At what biaxial strain in the (010) plane does the minimum direct gap of SiSnSe4 (C2) reach 1.762 eV, within 0.010 eV? Calculations with GLLB-SC in GPAW answer this. PBEsol was used for the relaxation that preceded these calculations. The choice of setting is limited to -4.5, -3, -1.5 and 0 %.

At 0 %, the result is 2.029 eV. The result is too high, and the first run sat at the edge of the range. So only one direction is left. Running −3 % gives 1.874 eV.

A linear estimate from the last two points gives about −5.2 %. We run the closest available setting, −4.5 %, and get 1.755 eV. This meets the target, 1.762 eV, within the tolerance. The search took three runs.